Crystals of space group P2/m screened by effective hole mass

Here the question is which of 10 crystals of space group P2/m reaches an effective hole mass of 1.27 mₑ, give or take 0.03 mₑ. The effective hole mass is computed for one candidate at a time, with PBE+D3(BJ) in the unnamed plane-wave code. The minimum direct gap of each candidate is known from earlier calculations and is listed in the table below.

```
candidate	minimum direct gap (eV)
ZrPtSe2S2	0.6
Al2PBrCl2	1.9
ZrPtS4	0.8
HfPtSe2S2	0.7
HfPtS4	0.9
ZrHfS4	0.9
ZrHf2TiS8	0.5
PtSnS4	1.1
TaSbF8	2.6
CaCdBr4	3.0
```

Among crystals of space group P2/m, a larger minimum direct gap has mostly gone with a larger effective hole mass in earlier results. This guides which candidate to try next. The search begins with HfPtSe2S2, for which the effective hole mass is 0.51 mₑ. Because the last result is too low, the next choice is TaSbF8, a crystal with a larger minimum direct gap (2.6 eV). It gives 1.35 mₑ. Since the result is above the target, the next candidate should have a smaller minimum direct gap. We choose Al2PBrCl2 (1.9 eV), which gives 1.27 mₑ. This matches the target of 1.27 mₑ within the tolerance, so this crystal is the one we were looking for, found after three runs.